Using the unnamed code with HSE06, candidates among 11 crystals that contain germanium are calculated one by one until one has a volume per atom of 12.15 Å³, within 0.60 Å³. Listed below is the mean atomic mass of every candidate, known in advance.

| candidate | structure | mean atomic mass (u) |
|---|---|---|
| TaGe | rock salt | 126.8 |
| NiPdGe | P4/nmm | 79.2 |
| TiPtGe | half-Heusler | 105.2 |
| NiGe | CsCl type | 65.7 |
| CdAg2GeSe2S2 | Fmm2 | 77.9 |
| Al3Ni4Ge | Im-3m | 48.5 |
| Ti2MoSi4Ge2 | C222 | 49.9 |
| In4GeSb2Se | I-42m | 106.8 |
| GeSe | CsCl type | 75.8 |
| RuGe | C2/m | 86.8 |
| ZnGeSb2 | I-42d | 95.4 |

Guide for the choice: in earlier results for crystals that contain germanium, mean atomic mass and volume per atom mostly rise together.

For In4GeSb2Se, taken first, the volume per atom is 32.35 Å³. To bring the value down, Al3Ni4Ge is chosen (mean atomic mass 48.5 u, lower). Result: 11.79 Å³. Close enough to 12.15 Å³, so this crystal is the answer. Stopped after two runs.